**Finding the biaxial strain in the (001) plane that gives Ti3Pt3SiGe2 (I-4m2) a chosen density**

Here we look for the biaxial strain in the (001) plane at which the density of Ti3Pt3SiGe2 (I-4m2) equals 9.14 g/cm³, within 0.02 g/cm³, based on PBE calculations in VASP 6.6.1. Runs are available only at the following settings: 0, +1.5, +3 and +4.5 %.

A first run at 0 % yields 9.45 g/cm³.

The value so far is too high. Since stretching a crystal usually lowers its density, the next setting to try is +3 %, and it gives 9.22 g/cm³.

A linear estimate based on the last two runs suggests +4.0 %. Since +4.5 % is the nearest setting available, that is where the next run goes. It gives 9.10 g/cm³.

No setting meets the tolerance. The target of 9.14 g/cm³ lies between the results for +3 % and +4.5 %, but neither is close enough. The closest is +4.5 %, with 9.10 g/cm³. A straight line between the two results reaches 9.14 g/cm³ at about +4.0 %.

The following table gathers every run described so far, listed in the order they were done.

| strain (%) | density (g/cm³) |
|---|---|
| 0 | 9.45 |
| 3 | 9.22 |
| 4.5 | 9.10 |